Finding a target elastic constant C11 among crystals that contain nickel

Among 12 crystals that contain nickel, we look for an elastic constant C11 of 327.3 GPa, within 8.0 GPa. Calculations with SevenNet-0 in SevenNet 0.13.0 test the candidates one after another. Each candidate has a known volume per atom. These values come from earlier calculations and are listed below.

```
candidate	structure	volume per atom (Å³)
YNiSb	half-Heusler	21.48
FeCo2Ni	P3m1	10.35
TaAlCoNi	P4mm	12.95
Al4Ni3Ru	P4/mmm	12.46
NiPdSiGe	Pmm2	13.89
NiSnSb2	R3m	28.76
Ga2Ni2N	P4/mmm	11.62
CoNi2Pd	I4/mmm	12.13
Cr5Ni4Pt	P4/mmm	11.84
Cr2NiS4	spinel	16.21
Ti2Nb2Co5Ni	P4/mmm	13.26
V3Ni	Pm-3n	12.81
```

Among crystals that contain nickel, a larger volume per atom mostly goes with a lower elastic constant C11. Earlier results show this. We use it to pick the next candidate. For Cr5Ni4Pt, the first candidate, the calculation gives 389.6 GPa. Too high. We move to a larger volume per atom and pick Cr2NiS4 (16.21 Å³). The result is 113.5 GPa. The linear estimate is a volume per atom of about 12.83 Å³. Nearest among the rest is V3Ni, with 12.81 Å³. Its result is 212.1 GPa. The value is below the target. Next is CoNi2Pd, with a smaller volume per atom of 12.13 Å³. It gives 233.4 GPa. Summary of the search: four runs in total, and no crystal found. Judging by the results and the guiding rule, the wanted volume per atom lies between 11.84 Å³ and 12.13 Å³. No untried candidate has a value in this interval. Nearest was Cr5Ni4Pt, with 389.6 GPa.